Out of 11 silicon-doped crystals, which one has a substitution energy of 1.940 eV, to within 0.100 eV? I calculated the candidates one by one with SevenNet-l3i5 in SevenNet 0.13.0.

The table below lists the change in volume per atom of each candidate, as known from earlier calculations.

```
candidate   crystal structure                      defect  change in volume (%)
AlGa2Sb3                 P3m1  Si-doped, cell of 24 atoms                −0.466
GaCo                CsCl type  Si-doped, cell of 32 atoms                −0.509
FeCo                CsCl type  Si-doped, cell of 32 atoms                −2.897
Ca2HN                   P-3m1  Si-doped, cell of 36 atoms                 5.518
AlFeCo2               Heusler  Si-doped, cell of 32 atoms                −0.709
AlBN2                  Pmc2_1  Si-doped, cell of 64 atoms                 1.338
GaInAsP                    Cm  Si-doped, cell of 32 atoms                 0.723
Al6Sb3AsP2                 Cm  Si-doped, cell of 48 atoms                 0.066
Na3P                 P6_3/mmc  Si-doped, cell of 24 atoms                 2.303
YAl3                 P6_3/mmc  Si-doped, cell of 24 atoms                −1.153
AlGaInP3                 P3m1  Si-doped, cell of 36 atoms                −0.562
```

Among silicon-doped crystals, the earlier results show a trend: a larger change in volume per atom mostly comes with a higher substitution energy. This tells us where to look.

Starting with Si-doped AlGa2Sb3, the calculated substitution energy is 0.845 eV. This is too low. Going to a larger change in volume per atom leads to Si-doped AlBN2, at 1.338 %, which gives −0.054 eV. Against the trend, Si-doped AlBN2 ends up further from the target. That means the change in volume per atom does not account for everything. Since the result is too low, I moved to a crystal with a larger change in volume per atom, namely Si-doped Ca2HN (5.518 %), which gives 3.468 eV. Since the result is too high, I moved to a crystal with a smaller change in volume per atom, namely Si-doped Na3P (2.303 %), which gives 2.005 eV. With this result the crystal counts as a match for 1.940 eV, and no further candidates need to be checked.